Here we have 11 crystals of space group R-3c, and we want the one whose electronic permittivity is 3.417, within 0.200. We'll compute electronic permittivity candidate by candidate with PBEsol in VASP 6.6.1. Let's start from what we have: the band gap of every candidate, known from earlier calculations.

```
candidate,band gap (eV)
YGaO3,4.08
TeO3,1.31
LaScO3,4.02
LiAsO3,2.38
ScBS3,1.25
LuBO3,4.96
ScBO3,4.23
LaLuO3,3.82
ScBSe3,0.83
CsSrF3,6.39
CaCO3,5.00
```

Here's a helpful pattern: among crystals of space group R-3c, the band gap and the electronic permittivity tend to move in opposite directions. A larger band gap mostly means a lower electronic permittivity.

We start with LiAsO3, and its electronic permittivity comes out at 3.886.

Since the result is above the target, we pick LaLuO3 with its larger band gap of 3.82 eV. That gives 4.793.

So LaLuO3 took us further from the target, even though band gap said otherwise. Band gap is only a rough guide, and the search continues. Since the result is above the target, we pick LuBO3 with its larger band gap of 4.96 eV. That gives 3.518.

So the search stops here: this crystal is the one, found after three runs.